### Electron affinity of CaH2O2 (single layer) as a function of biaxial strain in its plane

The question considered here is at which biaxial strain in its plane the electron affinity of CaH2O2 (single layer) reaches 1.04 eV, to within 0.01 eV. It is answered by calculations with HSE06@PBE in GPAW 26.7.0. The crystal structures had previously been relaxed with PBE, and these calculations were made on the relaxed structures. The available settings are restricted to -3, -1.5, 0, +1.5 and +3 %, and no intermediate values can be computed.

A first calculation at +1.5 % yields 1.02 eV. As the result is too low and its dependence on the setting is not yet known, a second run is carried out at 0 %. The value obtained is 0.99 eV. According to a straight line through the last two points, the target lies at about +2.5 %. Of the available settings, +3 % is nearest. It yields 1.04 eV. This value lies within the tolerance, so no further runs are needed.